The question here is what biaxial strain in the (111) plane brings the density of BaSnO3 (cubic perovskite) to 7.178 g/cm³, within 0.020 g/cm³. Runs with rigid-ion Morse in LAMMPS 22 Jul 2025 are used to find it. The settings covered by the runs are -2, -1, 0, +1 and +2 %. No other settings can be checked with this data.

Starting at +2 %, the calculation gives 6.997 g/cm³. We know that stretching a crystal usually lowers its density. With the value so far too low, the next run is placed at +1 %. It gives 7.093 g/cm³. Drawing a straight line through the last two results puts the target near +0.1 %. The closest setting that can be used is 0 %, and it gives 7.191 g/cm³. This is within the tolerance, and the search ends after three runs.